### Ga3In3WO12 (R3) and the biaxial strain in the (0001) plane needed for a target in-plane stress

At which biaxial strain in the (0001) plane does the in-plane stress of Ga3In3WO12 (R3) reach -3.342 GPa, within 0.300 GPa? Calculations with PBE in VASP answer this. We can compute the crystal only at -2, -1, +1 and +2 %.

Starting at +2 %, we get 2.376 GPa.
So far the result is too high, and physics points the way: more stretching needs more tensile stress. The search therefore tries -1 % and obtains -1.660 GPa.
A linear estimate places the target around -2.3 %. We take the nearest setting, -2 %, and obtain -3.442 GPa.
That is within the tolerance, so the search stops here.

The following table collects each calculation from the text, in the sequence in which it ran.

| strain (%) | in-plane stress (GPa) |
|---|---|
| 2 | 2.376 |
| -1 | -1.660 |
| -2 | -3.442 |